### Matching a target net spin moment per atom among crystals of space group R-3m that contain silicon

Here we search 11 crystals of space group R-3m that contain silicon for a net spin moment per atom of 0.79 μB, to within 0.04 μB. Each candidate is calculated in turn with PBE, using VASP 6.6.1.

For every candidate, earlier calculations provide the volume per atom, listed below.

```
candidate	volume per atom (Å³)
ZnFe3Si6	13.95
Y4Fe9Si3Ge2	15.06
Rb4NiAu6Si2	26.08
Y4Fe3Rh6Si5	15.85
CrFe11Si4	10.91
InFe2Co4Si	12.25
Ni3PdSi6	13.68
Mn4Co9Ru2Si5	11.48
Ta6Mn16Si7	12.61
InCo3Si6	14.30
Mn6ZnSi4	12.44
```

In earlier results for crystals of space group R-3m that contain silicon, a smaller net spin moment per atom mostly came with a larger volume per atom, so the volume per atom serves as a guide. Candidate one is Ta6Mn16Si7, and it gives 0.13 μB. Too low, so the next pick has a smaller volume per atom. That is CrFe11Si4, at 10.91 Å³, and it comes out at 0.80 μB. This crystal fits the target, and the search ends here.